The goal is to find, among 13 crystals of four elements, one with a Young's modulus of 161.34 GPa to within 4.00 GPa. We compute the Young's modulus candidate by candidate, using GFN1-xTB in tblite. Here is the volume per atom for every candidate, taken from earlier calculations:

```
candidate          volume per atom (Å³)
HfSi4GeN8 (I-4)                   11.31
Al2GaAs2P (P1)                    22.04
Al2Ga3In3P8 (C2)                  23.29
SiGe4Sn2Pb (Pm)                   27.74
In7As2P3N2 (Cm)                   23.48
WMoSe3S (Cm)                      18.58
Co6NiPtSi8 (R3)                   12.11
Nb2Mo2SeS5 (Pm)                   17.42
In6SbAsP4 (C2)                    27.82
Al6GaBP8 (P1)                     20.32
LiZr4CuS8 (F-43m)                 20.27
Al5GaAs4P2 (Cm)                   21.76
Mo6PbSe4S4 (P-1)                  21.02
```

Going by earlier results for crystals of four elements, those whose volume per atom is larger mostly have a Young's modulus that is lower. That steers the next pick. First up is Co6NiPtSi8, at 147.94 GPa. The result lies below the target. The next candidate therefore has a smaller volume per atom, namely HfSi4GeN8 at 11.31 Å³, and gives 163.29 GPa. Finally, HfSi4GeN8 comes out at 163.29 GPa, close enough to 161.34 GPa, and we stop after two runs.